In this exercise I search 9 bismuth-doped crystals for a change in volume per atom of 1.7 %, within 0.1 %, calculating one candidate at a time with PET-MAD-S 1.6 in UPET. Before starting, I list the distance to the site's neighbours of the candidates, which earlier calculations have already provided.

| candidate | crystal structure | defect | mean distance to neighbours (Å) |
|---|---|---|---|
| Ti3Nb2CN4 | Cm | Bi-doped, cell of 30 atoms | 2.345 |
| SiGe6 | C2/m | Bi-doped, cell of 28 atoms | 2.690 |
| ZrHfTiN3 | P3m1 | Bi-doped, cell of 24 atoms | 2.378 |
| OsO2 | P4_2/mnm | Bi-doped, cell of 24 atoms | 2.215 |
| In2TeC | R3m | Bi-doped, cell of 28 atoms | 2.887 |
| SnS2 | Fd-3m | Bi-doped, cell of 24 atoms | 2.777 |
| Ag3Au3Sn2 | P-6m2 | Bi-doped, cell of 24 atoms | 3.092 |
| Au2Pb | cubic Laves | Bi-doped, cell of 24 atoms | 3.379 |
| SiGe3Sn2 | P3m1 | Bi-doped, cell of 36 atoms | 2.781 |

Among bismuth-doped crystals, earlier results show that a larger distance to the site's neighbours mostly comes with a smaller change in volume per atom. So I use the distance to the site's neighbours to decide which candidate to try. For Bi-doped OsO2, the first candidate, I get a change in volume per atom of 5.4 %. The result is above the target. I therefore choose Bi-doped Ag3Au3Sn2, with a larger distance to the site's neighbours of 3.092 Å, and get 1.7 %. This is the crystal I was looking for, so the search ends after two runs.